Which of 10 sheets that contain oxygen has an ionisation energy of 7.31 eV, within 0.07 eV? To answer this, we calculated the ionisation energy of the candidates one at a time, with PBEsol in GPAW 26.7.0.

As a starting point, the band gap of each candidate, obtained in earlier calculations, is given in the table below.

```
candidate,band gap (eV)
YClO,5.013
Bi2BrClO2,2.485
CdSbO3,0.259
WTeO,0.527
BiBrO,2.352
CdPO3,1.595
W3MoO8,1.282
SnSO4,4.399
BiClO,2.673
ZnTeO4,2.065
```

Within sheets that contain oxygen, earlier results show the band gap and the ionisation energy rising together for the most part, with a larger band gap mostly meaning a higher ionisation energy, and this informed the order of the search.

Our starting point was BiBrO, for which the calculation gave 7.16 eV. That was lower than wanted, so the search continued with Bi2BrClO2, which has a larger band gap at 2.485 eV. Its result was 7.21 eV. The result was too low. We therefore chose a candidate with a larger band gap, BiClO with 2.673 eV, and obtained 7.31 eV. With this result the sought crystal had been found, and no further candidates were examined.